Calculations with PET-OMAD-S (UPET) were used to establish which strain along [110] under uniaxial stress brings the density of Na8PtIrO8 (P4/m) to 4.81 g/cm³, with a tolerance of 0.01 g/cm³. Runs are restricted to 0, +1.2, +2.4 and +3.6 %.

Starting at 0 %, the calculation yields 4.90 g/cm³. Given that stretching a crystal usually lowers its density, and that the value so far is too high, the next setting is +1.2 %. It gives 4.85 g/cm³. The linear estimate based on the last two runs is about +2.2 %. Running at the nearest available setting, +2.4 %, yields 4.81 g/cm³. The result meets the target of 4.81 g/cm³ within the tolerance, which ends the search.